This search covers 11 crystals with the Heusler structure. The target is a minimum optical phonon frequency of 128 cm⁻¹, within 4 cm⁻¹. LDA calculations in SIESTA 5.4.2 are run for one candidate at a time.

The candidates and their mean nearest-neighbour distances, known from earlier calculations, are shown in the table below.

| candidate | mean nearest-neighbour distance (Å) |
|---|---|
| LiAl2Pt | 2.599 |
| AlGaRu2 | 2.570 |
| MnAlRu2 | 2.540 |
| TiFe2Sn | 2.566 |
| AlGaNi2 | 2.454 |
| FeOs2Sn | 2.666 |
| TiNbRu2 | 2.667 |
| VAlFe2 | 2.422 |
| Li2MgPb | 2.885 |
| Al2CuRh | 2.554 |
| NbPtRu2 | 2.674 |

Earlier results indicate a rule for crystals with the Heusler structure. Those with a larger mean nearest-neighbour distance mostly show a lower minimum optical phonon frequency. The search relies on this rule. The calculation for TiFe2Sn comes first. It yields 240 cm⁻¹. The result exceeds the target. So we choose NbPtRu2, whose mean nearest-neighbour distance is larger at 2.674 Å. Its result is 126 cm⁻¹. This crystal fulfils the target of 128 cm⁻¹. The search is complete.